## Search for the share of Cd replaced by Hg that gives LaCd (CsCl type) the wanted density

Calculations with PET-MAD-S 1.6 (UPET) were used to establish which share of Cd replaced by Hg brings the density of LaCd (CsCl type) to 9.54 g/cm³, with a tolerance of 0.10 g/cm³. Only the settings 0, 33.3, 66.7 and 100 % were accessible in the calculations.

A value of 6.93 g/cm³ is obtained in the first run, at 0 %. The first run was made at one end of the available range, and its result was too low. Only settings on one side of it therefore remain, and the next run uses 66.7 %, which gives 8.63 g/cm³. Since the previous step helped but fell short, 100 % is tried next and gives 9.50 g/cm³. The result meets the target of 9.54 g/cm³ within the tolerance, which ends the search.

The table below collects every run from the preceding text, in the order of execution.

| share replaced (%) | density (g/cm³) |
|---|---|
| 0 | 6.93 |
| 66.7 | 8.63 |
| 100 | 9.50 |